We look for the biaxial strain in the (100) plane that brings the minimum optical phonon frequency of MgZnSe2 (P-4m2) to 83.76 cm⁻¹ (tolerance 0.70 cm⁻¹), using PBE in SIESTA 5.4.2. Runs are possible only at -0.5, 0, +0.5 and +1 %.

A run at 0 % opens the search with 79.30 cm⁻¹. The value lies below the target, and a single point gives no direction. We therefore try +1 % and get 68.75 cm⁻¹.

The linear estimate from the last two runs is about −0.42 %. We run at −0.5 %, the closest available setting, and get 83.53 cm⁻¹. This lies within the tolerance, so the search ends after three runs.